## Identifying crystals of four elements with a target transverse speed of sound

The aim is to identify, from 16 crystals of four elements, a crystal whose transverse speed of sound equals 3.305 km/s with a tolerance of 0.100 km/s. Candidates are calculated one after another with MACE-MPA-0 in MACE. The mean nearest-neighbour distance of each candidate, known from earlier calculations, is listed below.

| candidate | structure | mean nearest-neighbour distance (Å) |
|---|---|---|
| In3AgP2Se2 | P-4m2 | 2.61 |
| GaInCu2O4 | C2/m | 1.92 |
| Zr4HfCN4 | R3m | 2.28 |
| Li4SiGeO6 | Cm | 1.77 |
| Mn2AlGaPb2 | P4mm | 2.70 |
| Ge3PbTe2Se2 | C2/m | 2.88 |
| Ca2PtRhO6 | C2/m | 2.09 |
| FeCoNi2B4 | Cm | 1.95 |
| Mn3Fe3SbP2 | P-6 | 2.34 |
| InAuPdSn | P3m1 | 2.78 |
| Li2ZrNiO4 | C2/m | 2.08 |
| Al2Ga3As2N3 | R3m | 2.08 |
| Al7CoCu4Ir4 | Cmm2 | 2.55 |
| La2YAl3O9 | P4/mmm | 2.04 |
| TaNbAsP | P3m1 | 2.55 |
| Hf2SiSnO8 | Cmm2 | 1.93 |

Earlier results for crystals of four elements indicate that those with a larger mean nearest-neighbour distance mostly have a lower transverse speed of sound, and this trend guides the choice of candidates. La2YAl3O9 is calculated first and gives 4.520 km/s. Since the result lies above the target, the next candidate should have a larger mean nearest-neighbour distance. The choice is Al7CoCu4Ir4 (2.55 Å), giving 2.654 km/s. Joining the two most recent results with a straight line indicates a mean nearest-neighbour distance of roughly 2.37 Å. Mn3Fe3SbP2, at 2.34 Å, is the closest remaining choice and returns 2.566 km/s. With Mn3Fe3SbP2, the result diverges from the target despite the rule of thumb, suggesting that factors other than the mean nearest-neighbour distance also play a role. The search goes on. With the value too low, a smaller mean nearest-neighbour distance is sought, and Li2ZrNiO4 (2.08 Å) is selected. It returns 3.338 km/s. The result agrees with 3.305 km/s within the tolerance, so this crystal is the one sought.